Which of 11 crystals that contain germanium has a minimum direct gap of 6.406 eV, to within 0.200 eV? Candidates are calculated one after another with mBJ in VASP. The crystal structures had been relaxed with r2SCAN before these calculations were performed. Each candidate is listed below with its previously known mean atomic mass.

| candidate | structure | mean atomic mass (u) |
|---|---|---|
| ZrHfGe2O8 | I-4 | 45 |
| HfGe2SnO8 | I-4 | 48 |
| ZrGeO3 | P4mm | 42 |
| TaIrGe | half-Heusler | 149 |
| LuGe3H3O6 | R3m | 38 |
| Ge2Sb2S5 | Cm | 61 |
| SiGeO4 | Cmmm | 27 |
| HfGeO4 | I4_1/a | 53 |
| Rb2GePbO4 | C2 | 64 |
| ZnCu2GeSe4 | I-42m | 73 |
| ZrGe2O6 | C222 | 37 |

Among crystals that contain germanium, earlier results indicate that a higher mean atomic mass mostly goes with a smaller minimum direct gap. The choice of candidates follows this trend.

Calculated first, ZrHfGe2O8 gives a minimum direct gap of 5.604 eV.

This lies below the target. With its lower mean atomic mass of 37 u, ZrGe2O6 is calculated next and gives 6.547 eV.

With this result inside the tolerance, the crystal sought has been found after two runs.